## Setting the biaxial strain in the (0001) plane for a given density of Li2TaNbO6 (R-3)

For Li2TaNbO6 (R-3), the biaxial strain in the (0001) plane is to be found at which the density comes to 5.949 g/cm³, with a tolerance of 0.010 g/cm³. The runs are done with PBE in Quantum ESPRESSO. No settings other than -1, 0, +1 and +2 % are accessible for the runs.

A starting run at 0 % yields 5.875 g/cm³.

It is known that stretching a crystal usually lowers its density. With the current value too low, the search was therefore moved to -1 %, which gave 5.951 g/cm³.

The target of 5.949 g/cm³ is reached within the tolerance. No further settings were tried.